### Finding the thickness of a film with (001) faces at which NaBF4 (Cmcm) reaches a set electron affinity

I want the thickness of a film with (001) faces that brings the electron affinity of NaBF4 (Cmcm) to 0.90 eV, within 0.01 eV, and I find it through r2SCAN calculations in VASP. Runs are possible at 3.4, 6.9, 10.3 and 13.7 Å, and at no settings outside this list.

The first run, at 13.7 Å, gives 0.87 eV.

Run one was made at the extreme setting and fell short of the target. With the remaining settings all on one side, 10.3 Å came next. Its result was 0.89 eV. The search is complete after two runs, as the result falls within the tolerance.